For Ba2SnO4 (I4/mmm), the biaxial strain in the (001) plane is to be found at which the maximum zone-centre phonon frequency without LO shift equals 577.40 cm⁻¹ within 8.00 cm⁻¹. To this end, a series of calculations is performed in VASP with PBE. Runs were possible at -3.6, -2.4, -1.2 and 0 % only, and the discussion below is confined to these settings.

As a starting point, the calculation at 0 % gives 553.96 cm⁻¹. An extreme setting was chosen for the first run, and the result falls short of the target. Consequently the search is confined to one side of the range. The next run, at −2.4 %, returns 641.03 cm⁻¹. Linear estimation from the two latest runs suggests a setting of about −0.6 %. The nearest available choice, −1.2 %, is calculated next and yields 595.98 cm⁻¹. The search ends without a setting that meets the tolerance. The settings −1.2 % and 0 % are adjacent, and their results enclose the target of 577.40 cm⁻¹, but both lie outside the permitted deviation. The closest result is that of −1.2 %, namely 595.98 cm⁻¹. Interpolating linearly between the two gives an estimate of about −0.7 %.